# Tuning the in-plane stress of ZnTe (P6_3mc) through the biaxial strain in the (0001) plane

This section searches for the biaxial strain in the (0001) plane at which ZnTe (P6_3mc) has an in-plane stress of -0.990 GPa, within 0.200 GPa. The runs use PBEsol in ABINIT. The data set covers -2, -1, +1 and +2 % and no intermediate settings.

Starting at +2 % gives a value of 2.046 GPa. So far the result is too high, and more stretching needs more tensile stress. This points to +1 % as the next setting. It gives 1.005 GPa. Following a straight line through the last two points, the target should be reached near -0.9 %. At -1 %, the closest available setting, the result is -1.120 GPa. This is within the tolerance, so the search ends here.